The aim is to identify, among 10 crystals of four elements, a crystal with a formation energy of -0.9709 eV/atom within 0.1000 eV/atom, calculating the formation energy of one candidate after another with r2SCAN in VASP 6.6.1.

Earlier calculations give the mean nearest-neighbour distance of each candidate, as listed in the table below.

```
candidate           mean nearest-neighbour distance (Å)
HfTa2VO8 (C222)                                  1.9989
ScAl2GaN4 (P4/mmm)                               2.0393
Al7NiPt2Ru4 (P4mm)                               2.5523
Al2In5Sb2As5 (R3m)                               2.5929
Hf2TiSiO8 (Pm)                                   1.9186
SnPbTeSe (P4/nmm)                                3.0253
TaAlAgRu (F-43m)                                 2.7329
KMgScN2 (P-4m2)                                  2.3043
Cd6Te3Se2S (P3m1)                                2.6899
CuAgAuSn (P3m1)                                  2.5947
```

Among crystals of four elements, a larger mean nearest-neighbour distance has generally gone together with a higher formation energy in earlier results, which helps to decide which candidate to try.

The first candidate is Al2In5Sb2As5, with a calculated formation energy of -0.3592 eV/atom. To bring the result down, a crystal with a smaller mean nearest-neighbour distance is needed, and KMgScN2, with a mean nearest-neighbour distance of 2.3043 Å, gives -1.0001 eV/atom. This meets the target of -0.9709 eV/atom within the tolerance, so this crystal is the match, after two runs.